For Cu (fcc), which thickness of a film with (311) faces brings the mean nearest-neighbour distance to 2.5070 Å? We accept a result within 0.0020 Å. Calculations are done with EAM, using LAMMPS 22 Jul 2025. The setting is limited to a fixed set. It can take 4.3, 7.5, 10.8 and 14 Å, and nothing in between.

First run: 14 Å. Result: 2.5226 Å. The first run used the setting at one end of the range, and its value came out too high. Only settings on one side remain, so 10.8 Å is next. It gives 2.5123 Å. Not far enough yet. The next run goes on to 7.5 Å. It gives 2.5078 Å. The result lies within the tolerance, so the search is over.

For reference, the full list of runs follows. They are in the order they were done.

| thickness (Å) | mean nearest-neighbour distance (Å) |
|---|---|
| 14 | 2.5226 |
| 10.8 | 2.5123 |
| 7.5 | 2.5078 |